We seek, among 9 films with (0001) faces that contain gold, one whose work function is 5.3 eV within 0.1 eV, calculating the work function of one candidate at a time with PBEsol in SIESTA.

The mean nearest-neighbour distance of each candidate is known from earlier calculations:

\begin{tabular}{lrrr}
\hline
candidate & crystal structure & film & mean nearest-neighbour distance (Å) \\
\hline
AgAu2(0001) & – & 7 Å, Au at the surface & 2.8642 \\
Mg7Ag2Au3(0001) & – & 13 Å, Ag at the surface & 2.6835 \\
Mg2InAu(0001) & – & 8 Å, In at the surface & 2.7784 \\
Mg3Au(0001) & – & 13 Å, Mg at the surface & 2.7581 \\
Mg7Au3Hg2(0001) & – & 13 Å, Hg at the surface & 2.7225 \\
Mg2AuHg(0001) & – & 8 Å, Hg at the surface & 2.7521 \\
Au(0001) & P6\_3/mmc & 11.9 Å & 2.8921 \\
Mg7In2Au3(0001) & – & 13 Å, In at the surface & 2.7750 \\
Mg2AgAu(0001) & – & 8 Å, Ag at the surface & 2.6872 \\
\hline
\end{tabular}

In earlier results for films with (0001) faces that contain gold, the work function is mostly larger where the mean nearest-neighbour distance is larger. This is used to select among the candidates.

Starting with Mg7Au3Hg2(0001), the work function comes out as 3.2 eV.

Too low, so a crystal with a larger mean nearest-neighbour distance is next: AgAu2(0001), with mean nearest-neighbour distance 2.8642 Å. It gives 5.0 eV.

A straight line through the last two results puts the target at a mean nearest-neighbour distance of about 2.8878 Å. Nearest among those left: Au(0001) (2.8921 Å), which gives 5.3 eV.

This meets the target of 5.3 eV, so the search ends with this crystal.